Finding the biaxial strain in the (001) plane at which Y3ScIn2N6 (Pmmm) reaches a chosen density

The aim here is to find the biaxial strain in the (001) plane at which the density of Y3ScIn2N6 (Pmmm) reaches 6.098 g/cm³, within 0.010 g/cm³. This is done with calculations using r2SCAN in VASP. Only a fixed set of settings is available for the runs, namely 0, +1, +2 and +3 %.

The first run, at +2 %, gives 6.196 g/cm³. Because stretching a crystal usually lowers its density, and the value at this point is too high, it makes sense to move to +3 %. This run gave 6.104 g/cm³. This meets the target of 6.098 g/cm³ within the tolerance, and the search ends.